We look among 13 crystals that contain germanium for one with a minimum direct gap of 0.859 eV, within 0.100 eV. The candidates are calculated one after the other with PBEsol, using GPAW 26.7.0.

Earlier calculations give the mean nearest-neighbour distance for every candidate, as set out in the following table.

\begin{tabular}{lrr}
\hline
candidate & structure & mean nearest-neighbour distance (Å) \\
\hline
HfGeO3 & Amm2 & 1.96 \\
HfSiGeN4 & Pm & 1.83 \\
Ge2Bi2O7 & Fd-3m & 2.01 \\
GeAsO3 & Fm-3m & 2.04 \\
GePb2O6 & C2 & 1.94 \\
InAgGe2O6 & R-3 & 2.01 \\
Si2Ge3SnN8 & Imm2 & 1.92 \\
SiGe7 & C2/m & 2.43 \\
Ga2GeS & I-42d & 2.43 \\
GeSnTeS & R3m & 2.79 \\
Ru4Si3Ge & R3 & 2.40 \\
CsGeI2Cl & P4/mmm & 3.01 \\
KLiGe2 & Imm2 & 2.66 \\
\hline
\end{tabular}

Earlier results for crystals that contain germanium show that those with a larger mean nearest-neighbour distance mostly have a smaller minimum direct gap. This guides the choice of the next candidate. We start with HfSiGeN4. Its minimum direct gap is 2.181 eV. As the result lies above the target, the next choice is SiGe7, with a larger mean nearest-neighbour distance of 2.43 Å. It gives 0.186 eV. Since the value falls short of the target, the next candidate should have a smaller mean nearest-neighbour distance. This is GeAsO3, at 2.04 Å, which yields 0.786 eV. This crystal is therefore the one we were looking for, and no further candidates need checking.